Candidate search by density across crystals with the rock-salt structure

Question: which of 12 crystals with the rock-salt structure has a density of 4.74 g/cm³, within 0.40 g/cm³? The density is calculated for one candidate at a time with RPBE+D3(BJ) in VASP.

Known values of mean atomic mass for all candidates are given in the following table.

| candidate | mean atomic mass (u) |
|---|---|
| AlN | 20.49 |
| CdO | 64.20 |
| HfB | 94.65 |
| MgO | 20.15 |
| CaO | 28.04 |
| HfC | 95.25 |
| NiO | 37.35 |
| WGe | 128.24 |
| FeO | 35.92 |
| GaN | 41.87 |
| TaN | 97.48 |
| TiC | 29.94 |

For crystals with the rock-salt structure, earlier results link a higher mean atomic mass to a higher density in most cases. The choice of candidates follows that trend.

1. Starting with CdO gives a density of 8.75 g/cm³.
2. With the result too high, the search moves to TiC, whose mean atomic mass is 29.94 u, a lower value. It yields 5.61 g/cm³.
3. Linear estimate from the last two results: a mean atomic mass of about 20.45 u. The closest candidate left is AlN, at 20.49 u, which yields 4.47 g/cm³.

Target of 4.74 g/cm³ met. This crystal is the one the search was after.